## Target density for AlGa3AsP3 (R3m): search over biaxial strain in the (11-20) plane

At which biaxial strain in the (11-20) plane does the density of AlGa3AsP3 (R3m) reach 4.11 g/cm³, within 0.01 g/cm³? Calculations with PET-OMat-S+D3(BJ) in UPET 0.3.1 answer this. Each run must use one of the following settings: -4.5, -3, -1.5 and 0 %.

The first run, at -4.5 %, gives 4.28 g/cm³.

The value is too high, and stretching a crystal usually lowers its density. The next setting is therefore -1.5 %, with a result of 4.11 g/cm³.

The result lies within the tolerance of the target, and the search stops after two runs.